# Finding the biaxial strain in the (0001) plane that gives CaMg2As2 (P-3m1) a chosen lattice thermal conductivity at 300 K

In this example we search for a value of the biaxial strain in the (0001) plane. At that value, the lattice thermal conductivity at 300 K of CaMg2As2 (P-3m1) should be 7.1 W/(m K), give or take 0.1 W/(m K). We use PET-MAD-S 1.6 in UPET 0.3.1 for every run. Keep in mind that only a few settings are available. They are -0.75, 0, +0.75 and +1.5 %.

The first run is at 0 %. It gives 6.7 W/(m K).

The result is below the target. We do not yet know the direction to move. We try +0.75 % and get 6.3 W/(m K).

The last two runs define a straight line. That line hits the target near -0.75 %. We run at -0.75 %, the nearest setting, and obtain 7.1 W/(m K).

This value lies within the tolerance. The search ends after three runs.